# Locating a target band gap among crystals of space group Cm

Here the task is to find, among 13 crystals of space group Cm, a crystal with a band gap of 1.6 eV, within 0.1 eV. The band gap is calculated in VASP with G0W0@PBEsol, candidate by candidate. All structures used here had first been relaxed with PBE.

The mean atomic mass of each candidate is already known and is listed below.

| candidate | mean atomic mass (u) |
|---|---|
| AlGaO3 | 28.9 |
| Al4SbAs2P | 51.3 |
| Sc2AlInN4 | 36.0 |
| Ga2AsP | 61.3 |
| GaAlN2 | 31.2 |
| YScGa4N6 | 41.4 |
| MgZn3O4 | 35.6 |
| Al2GaInO6 | 33.5 |
| NaLaZr2O6 | 44.0 |
| YSc2AlN4 | 32.7 |
| YAlGa4N6 | 39.9 |
| AlGaIn2P4 | 56.3 |
| AlIn2As2P | 72.9 |

Previous results for crystals of space group Cm show mean atomic mass and band gap mostly moving in opposite directions, those with a higher mean atomic mass having a smaller band gap. This guides the selection.

The calculation for the first candidate, AlIn2As2P, yields 1.0 eV. The value falls short of the target, so the search moves to a lower mean atomic mass, taking AlGaIn2P4 (56.3 u). Its result is 1.8 eV. A straight line through the last two results puts the target at a mean atomic mass of about 60.4 u. Among the crystals left, Ga2AsP comes nearest, with 61.3 u, and it gives 1.6 eV. With this result the search is complete after three runs, and this crystal is the one sought.